To determine which of 9 crystals of three elements has a Young's modulus of 32.2 GPa (tolerance 6.0 GPa), successive SevenNet-0+D3(BJ) calculations were performed in SevenNet, one candidate at a time. The table below gives the volume per atom of every candidate as known from previous calculations.

\begin{tabular}{lrr}
\hline
candidate & structure & volume per atom (Å³) \\
\hline
In4Te3S3 & P1 & 29.547 \\
ScInO3 & C2/m & 12.791 \\
MgTiO3 & R3c & 10.290 \\
Zn2PbO4 & spinel & 12.571 \\
Ga4SeS3 & Cm & 22.431 \\
GaCuS2 & Amm2 & 18.617 \\
MgB2F8 & P-3m1 & 11.712 \\
AlInO3 & Cm & 11.249 \\
ZnGeN2 & R3m & 11.674 \\
\hline
\end{tabular}

Earlier data for crystals of three elements suggest that the volume per atom and the Young's modulus vary in opposite directions: where the volume per atom is larger, the Young's modulus is mostly lower. The choice of candidates followed this pattern. The initial candidate was In4Te3S3, whose Young's modulus came out at 19.4 GPa. The result lies below the target. The next candidate, Ga4SeS3, has a smaller volume per atom (22.431 Å³) and gave 34.5 GPa. As the value lies within the tolerance, this is the crystal sought, found after two runs.